For a set of 15 crystals of three elements, the task is to find one with a mean nearest-neighbour distance of 2.44 Å, within 0.03 Å. Candidates are calculated one by one with PET-OMat-S in UPET.

The candidates and their known mean atomic masses are listed in the table.

```
candidate	structure	mean atomic mass (u)
FeHS2	Cmcm	30
Al3In5N8	P3m1	48
MgZn2Te3	I-4m2	90
SiGe6Sn	P3m1	73
NiRuGe2	Heusler	76
B3SbAs2	Imm2	51
Cd5SeS4	R3m	77
MnRuP2	P2_1/m	54
Co8Si7Ge	Pm	46
Al2PN	R3m	25
Y2Si2O7	C2/m	31
Fe3NiPt2	C2/m	103
Si6GeC5	Pm	25
SiPbO4	Cmmm	50
Cr2AgTe4	spinel	103
```

The choice was guided by earlier results for crystals of three elements, among which those with a higher mean atomic mass mostly also have a larger mean nearest-neighbour distance.

The first candidate is FeHS2, and its mean nearest-neighbour distance comes out as 1.95 Å. This is too low, so a crystal with a higher mean atomic mass is next: SiGe6Sn, whose mean atomic mass is 73 u. It gives 2.50 Å. This is too high, so a crystal with a lower mean atomic mass is next: MnRuP2, whose mean atomic mass is 54 u. It gives 2.30 Å. We stopped after three runs because no untried candidate has a mean atomic mass between 54 u and 73 u. According to the results and the search rule, this is the range where the wanted crystal should lie. Among the computed crystals, SiGe6Sn was closest, at 2.50 Å.